Which of 10 selenium-doped crystals has a gap between filled and empty levels of 1.06 eV within 0.20 eV? Candidates calculated in turn with HSE06 using the unnamed code.

From earlier calculations, change in volume per atom is already available for each candidate:

\begin{tabular}{lrrr}
\hline
candidate & crystal structure & defect & change in volume (\%) \\
\hline
BeCd3S4 & P-43m & Se-doped, cell of 32 atoms & 0.88 \\
La3Au3Bi4 & I-43d & Se-doped, cell of 40 atoms & -0.48 \\
InAs & zinc blende & Se-doped, cell of 32 atoms & 0.86 \\
LiNbO3 & R3c & Se-doped, cell of 40 atoms & 0.17 \\
Si2N2O & Cmc2\_1 & Se-doped, cell of 60 atoms & 1.09 \\
Mg2GeO4 & spinel & Se-doped, cell of 56 atoms & 3.58 \\
Y2Si2O7 & P2\_1/m & Se-doped, cell of 44 atoms & 2.97 \\
MgAl2O4 & spinel & Se-doped, cell of 56 atoms & 2.78 \\
MgTi2O5 & Cmcm & Se-doped, cell of 48 atoms & 3.22 \\
Zn2PN3 & Cmc2\_1 & Se-doped, cell of 36 atoms & 4.70 \\
\hline
\end{tabular}

Previous results for selenium-doped crystals: larger change in volume per atom, mostly larger gap between filled and empty levels. Used to order the candidates.

1. The first candidate, Se-doped MgAl2O4, gives 5.31 eV.
2. Above target. The next candidate, Se-doped LiNbO3, has a smaller change in volume per atom of 0.17 % and returns 1.04 eV.

This is the crystal sought. Search closed.